Tuning the lattice parameter c of Ba3ZrTi2O9 (P4mm) by pressure

At which pressure does the lattice parameter c of Ba3ZrTi2O9 (P4mm) reach 11.7772 Å, within 0.0200 Å? PBEsol calculations in VASP 6.6.1 are used to find out. Only 0, 5, 10, 15 and 20 GPa can be used as settings for the runs.

A first calculation at 0 GPa returns 12.1343 Å. Because pressure usually shortens the lattice parameters, a value that is too high points to 10 GPa as the next setting. That run gives 11.8749 Å.

The last two runs, joined by a straight line, point to about 13.8 GPa. At 15 GPa, the nearest setting available, the result is 11.7889 Å. This is within the tolerance, so the search ends after three runs.